The task: find the strain along [100] under uniaxial stress at which Sn2TeS (Cm) has a mean nearest-neighbour distance of 2.926 Å, give or take 0.002 Å. Each trial is a PBEsol calculation run in VASP. The available settings are limited to -3, -2, -1 and 0 %.

At 0 %, the first calculation gives 2.943 Å.

The value so far is too high. Since stretching a crystal usually moves its atoms apart, the next setting should be -1 %. It gives 2.940 Å.

The direction was right, so we continue further, to -3 %. The result is 2.923 Å.

With the target between the values at -3 % and -1 %, we choose -2 % next. This gives 2.932 Å.

No setting meets the target. The neighbouring settings -3 % and -2 % give results on either side of 2.926 Å, yet both miss the tolerance. Of the two, -3 % comes closest with 2.923 Å. Drawing a straight line between them, we would expect the target at about -2.7 %.